The aim is the biaxial strain in the (001) plane that brings the in-plane stress of Ta2Nb2Si3Ge (Pm) to 1.690 GPa, within 0.200 GPa. Calculations with PET-OMat-S in UPET 0.3.1 answer this. Runs exist for -1.5, -0.75, +0.75 and +1.5 % and for no other setting.

Starting at -0.75 %, the result is -1.026 GPa.

As more stretching needs more tensile stress and the result so far is too low, the search moves to +0.75 %, giving 0.944 GPa.

A straight line through the last two runs reaches the target at about +1.32 %. The nearest available setting, +1.5 %, gives 1.815 GPa.

This meets the target within tolerance, which ends the search.